Search for the biaxial strain in its plane that gives WTeSe (single layer) the wanted minimum direct gap

For WTeSe (single layer), the biaxial strain in its plane was sought at which the calculated minimum direct gap equals 0.751 eV within 0.010 eV. All runs used PBEsol+SOC in VASP. Before these calculations, the structures had been relaxed with PBEsol. Runs are restricted to -2.4, -1.2, 0, +1.2 and +2.4 %.

The first run, at 0 %, gives 0.956 eV.

With the result too high and no direction yet known, a second calculation at −1.2 % gives 1.009 eV.

Because the previous change moved the result away from the target, the setting is taken to the opposite side, +2.4 %, giving 0.747 eV.

This lies within the tolerance, so the search ends here.